**Pressure needed for a given mean nearest-neighbour distance in TiIr3 (Cu3Au type)**

Calculations with TPSS, run in VASP 6.6.1, were used to find the pressure that brings the mean nearest-neighbour distance of TiIr3 (Cu3Au type) to 2.7113 Å, allowing a deviation of 0.0010 Å. Calculations for this entry are available only at 0, 2, 4, 6 and 8 GPa.

A first calculation at 0 GPa returns 2.7274 Å.

So far the result is too high. It is known that pressure usually brings the atoms closer together, so 4 GPa is the natural next step, and it gives 2.7161 Å.

A linear estimate from the last two results puts the target near 5.7 GPa, so the next run is at 6 GPa, the closest setting available, and gives 2.7108 Å.

This result lies within the tolerance, and the search ends.